### TaNb3N4 (Fmm2): finding the share of N replaced by B that gives a chosen density of states near the Fermi level

The question is which share of N replaced by B gives TaNb3N4 (Fmm2) a density of states near the Fermi level of 0.528 states/eV per atom, to within 0.020 states/eV per atom. I answered it with PBE calculations in CP2K. Runs are only available at 0, 8.33, 12.5 and 25 %.

At 12.5 % the result is 0.349 states/eV per atom. That falls short, and the direction isn't clear from one run. At 8.33 % I get 0.280 states/eV per atom. A straight line through the last two runs reaches the target at about 23.3 %. The nearest available setting is 25 %, which gives 0.518 states/eV per atom. That meets the target of 0.528 states/eV per atom within the tolerance, so no further runs are needed.